## Which pressure gives Co5Pd3Si2Ge2 (Pmm2) the lattice parameter b I want

At which pressure does the lattice parameter b of Co5Pd3Si2Ge2 (Pmm2) reach 5.243 Å, within 0.002 Å? I answered this with PBE calculations in the unnamed plane-wave code. Runs are possible at 0, 1.5, 3 and 4.5 GPa and at no other settings.

The first run, at 0 GPa, gives 5.258 Å. The result so far is too high. Since pressure usually shortens the lattice parameters, I moved to 3 GPa, which gives 5.226 Å. A straight line through the last two runs reaches the target at about 1.4 GPa. The nearest setting available is 1.5 GPa, which gives 5.242 Å. The target of 5.243 Å is met within the tolerance, and the search stops.